Which of these 12 films that contain gallium has a band gap of 1.1 eV, within 0.1 eV? We calculate the band gap one candidate at a time, using r2SCAN in VASP 6.6.1.

The candidates and their mean nearest-neighbour distance, as found in earlier calculations, are as follows.

| candidate | crystal structure | film | mean nearest-neighbour distance (Å) |
|---|---|---|---|
| GaInAs2(100) | Pmn2_1 | 8.3 Å | 2.48 |
| Ga2InAs3(010) | Cmc2_1 | 10.6 Å | 2.46 |
| ZnGa2S4(101) | I-42m | 9.3 Å | 2.22 |
| MgSc2Ga2(100) | P4/mbm | 10.8 Å | 2.73 |
| AlGa2Sb2As(100) | Imm2 | 4.3 Å | 2.51 |
| GaSb(110) | zinc blende | 10.8 Å | 2.64 |
| AlGaAsN(11-20) | R3m | 5.4 Å | 2.00 |
| GaIn2Te3(100) | C2/m | 19.2 Å | 2.95 |
| GaIn2Te2Se(11-20) | P3m1 | 4.2 Å | 2.74 |
| Al3Ga2Sb5(11-20) | R3m | 6.5 Å | 2.66 |
| Ga2O3(0001) | R-3c | 11.2 Å | 1.89 |
| Ga2InP3(110) | Cmc2_1 | 7.7 Å | 2.36 |

In earlier results for films that contain gallium, mean nearest-neighbour distance and band gap mostly move in opposite directions. A larger mean nearest-neighbour distance points to a smaller band gap. The next candidate is picked on that basis.

The first run is on GaIn2Te2Se(11-20). It gives 0.0 eV. The value falls short. A crystal with a smaller mean nearest-neighbour distance should help. Ga2InAs3(010), at 2.46 Å, gives 1.2 eV. This crystal fits the target 1.1 eV. The search ends here, after two runs.